Screening crystals that contain titanium for a target formation energy

Goal: a formation energy of -2.415 eV/atom, within 0.090 eV/atom, among 16 crystals that contain titanium. One candidate per run, calculated with PBEsol in the unnamed code.

The table lists the volume per atom for each candidate, taken from earlier calculations.

| candidate | structure | volume per atom (Å³) |
|---|---|---|
| TiTa3C4 | Pmmm | 10.70 |
| Ti3PbO8 | Cmmm | 11.21 |
| Ti3TaGe2 | I4mm | 15.78 |
| Sr2TiTaNi2As4 | C222 | 19.79 |
| TiTaC2 | R3m | 13.31 |
| Ti2TaNbC4 | P4/mmm | 10.48 |
| Ti6TaCu4Mo | I4/mmm | 14.72 |
| Ti5NbC3 | P31m | 12.99 |
| ZrHfTi2MoN5 | Cm | 10.40 |
| TiSnO4 | I4_1md | 11.28 |
| K2TiTeO6 | Amm2 | 12.34 |
| TiNiSi2 | Pmn2_1 | 12.69 |
| Ti4SiGe3 | Cm | 16.71 |
| TiAl5WMo | P4/mmm | 15.23 |
| ZrTi2WSi4 | I-4m2 | 16.46 |
| TiTaAlC | P6_3mc | 13.82 |

Earlier results for crystals that contain titanium indicate that those with a larger volume per atom mostly have a higher formation energy, and the search uses this.

Run 1: Ti3PbO8, giving -2.512 eV/atom.

Since the value is too low, the next candidate is TiSnO4, whose volume per atom is larger (11.28 Å³). Result: -2.382 eV/atom.

With this crystal the target -2.415 eV/atom is met, and the search ends after two runs.